### GaIn3Se2S2 (R3m): search over biaxial strain in the (0001) plane for a target minimum direct gap

Using PBEsol+D3(BJ) in SIESTA 5.4.2, I vary the biaxial strain in the (0001) plane until the minimum direct gap of GaIn3Se2S2 (R3m) is 0.323 eV to within 0.005 eV. I used structures relaxed beforehand with r2SCAN+D3(BJ). Runs are possible at 0, +0.8, +1.6 and +2.4 % and at no other setting.

The first run, at 0 %, gives 0.506 eV. My starting point was already at the end of the range, and the result there was too high. That leaves only one direction to go, so the next run was +1.6 %, which gave 0.337 eV.

Right direction, not far enough. Next is +2.4 %, further on, which gives 0.312 eV. The search ends here. 0.323 eV lies between what +1.6 % and +2.4 % give, and there is nothing available between them. Both results are outside tolerance. Closest: +2.4 %, 0.312 eV. Linear estimate for the target: about +2.05 %.